Which of 10 films with (11-20) faces has a band gap of 0.890 eV, within 0.090 eV? The band gap is calculated for one candidate at a time with PBEsol in CP2K.

The mean nearest-neighbour distance of each candidate is known from earlier calculations and is listed in the following table.

```
candidate	crystal structure	film	mean nearest-neighbour distance (Å)
YScC(11-20)	–	7 Å, Sc at the surface	2.195
LaYS3(11-20)	P3m1	9.0 Å	2.669
RbYS2(11-20)	R-3m	8.2 Å	2.785
Ba4Ca6N5(11-20)	–	9 Å, Ba at the surface	2.357
GeSnTeSe(11-20)	R3m	6.3 Å	2.671
CdSe(11-20)	NiAs type	4.1 Å	2.766
CdO(11-20)	wurtzite	7.3 Å	2.145
AlInSbP(11-20)	P3m1	8.5 Å	2.511
Ta2NbN3(11-20)	–	9 Å, Nb at the surface	2.148
SiSn(11-20)	NiAs type	5.7 Å	2.744
```

The choice of the next candidate follows a tendency seen in earlier results for films with (11-20) faces, where a larger mean nearest-neighbour distance mostly goes with a larger band gap.

The search begins with RbYS2(11-20). Its band gap is 2.388 eV.

The result lies above the target. Moving to a smaller mean nearest-neighbour distance, we calculate Ba4Ca6N5(11-20) (mean nearest-neighbour distance 2.357 Å) and find 0.000 eV.

From the last two results, a linear estimate suggests a mean nearest-neighbour distance of about 2.517 Å. We therefore calculate AlInSbP(11-20), whose mean nearest-neighbour distance of 2.511 Å is the closest left, and obtain 0.859 eV.

This value agrees with the target of 0.890 eV within the tolerance, so this crystal is the one looked for.